Finding a prescribed formation energy within crystals of space group Amm2

Among 12 crystals of space group Amm2, we seek one with a formation energy of -1.75 eV/atom (within 0.10 eV/atom). Candidates are calculated singly, with SevenNet-0 in SevenNet 0.13.0, until one meets this. Each candidate's mean nearest-neighbour distance, known from earlier work of this kind, is given in the table that follows.

```
candidate    mean nearest-neighbour distance (Å)
In2Cu3Sb                                  2.6947
Co9Cu5                                    2.4330
ZrHfRe2Si2                                2.5894
Y2SiGe                                    2.7811
Fe5Co2NiPd2                               2.4495
VMnAlB2                                   2.0189
Hf3Co2RuB3                                2.3434
Zr2HfSiO8                                 1.9324
CaBe3O4                                   1.6696
ZnBe3O4                                   1.6682
NaLiTa2O6                                 1.9945
BaCaLi2Zn2                                2.9954
```

Earlier results for crystals of space group Amm2 show that those with a larger mean nearest-neighbour distance mostly have a higher formation energy. This guides the choice of the next candidate.

We start with Zr2HfSiO8. Its formation energy is -3.03 eV/atom. The result is below the target. We therefore move to a larger mean nearest-neighbour distance and take Co9Cu5 (2.4330 Å), which gives 0.09 eV/atom. Assuming a straight line through the last two results gives an estimated mean nearest-neighbour distance of 2.1378 Å. Of the candidates still open, VMnAlB2, with 2.0189 Å, is closest. It gives -0.61 eV/atom. That is too high, so the next candidate is a crystal with a smaller mean nearest-neighbour distance: NaLiTa2O6, whose mean nearest-neighbour distance is 1.9945 Å. It gives -2.66 eV/atom. The search ends here without a match. Judging by the results so far and the rule that guided the search, the crystal sought should have a mean nearest-neighbour distance between 1.9945 Å and 2.0189 Å, yet none of the candidates still untried falls in that range. The closest result was that of NaLiTa2O6, at -2.66 eV/atom.